The question is at which biaxial strain in the (0001) plane the density of SnS2 (CdI2 type) reaches 4.83 g/cm³, within 0.01 g/cm³. I answered it with LDA calculations in CP2K 2026.2. Keep in mind that I can only compute at -2.4, -1.6, -0.8 and 0 %.

First I tried 0 %. That gives 4.73 g/cm³. The result so far is too low, and stretching a crystal usually lowers its density. That points to −0.8 %, and the run there gave 4.76 g/cm³.

Fitting a straight line to the last two points puts the target near −2.67 %, so I ran the closest available setting, −2.4 %, and got 4.83 g/cm³. That falls inside the tolerance, and the search took three runs in total.